**Finding the pressure that sets the band gap of Ge3SnTe4 (Pmmm)**

Goal: the pressure where Ge3SnTe4 (Pmmm)'s band gap comes to 0.55 eV, within 0.01 eV. Calculations are done with B3LYP in PySCF. Relaxation of the structures was done earlier, with r2SCAN. Runs are possible only at 0, 0.5, 1 and 2 GPa.

The first run is at 0 GPa. It gives 0.42 eV. The first run sat at an end of the range. Its value was too low. So only the settings on one side are left. We try 0.5 GPa next and get 0.47 eV. Draw a straight line through the last two results. It meets the target near 1.30 GPa. So the next run is at 1 GPa, which gives 0.51 eV. Right direction, not far enough. We continue to 2 GPa and get 0.55 eV. This is within the tolerance of the target value. We stop here after four runs.